Tuning the band gap of MgO (rock salt) by pressure

Target: a band gap of 4.73 eV for MgO (rock salt), with a tolerance of 0.03 eV. The setting to vary is the pressure, and the calculations use PBE+D3 in Quantum ESPRESSO 7.5. Only the settings 0, 3, 6 and 9 GPa are available, so the search is limited to these values.

First setting: 9 GPa. Result: 5.25 eV.
The value from the first run, made at the extreme setting, is too high. With only one direction left, we take 6 GPa next. The result is 5.08 eV.
Following a straight line through the two latest results, the target should lie near -0.2 GPa. The run at 0 GPa, the nearest setting, gives 4.73 eV.
That result is close enough to the target of 4.73 eV, and we stop after three runs.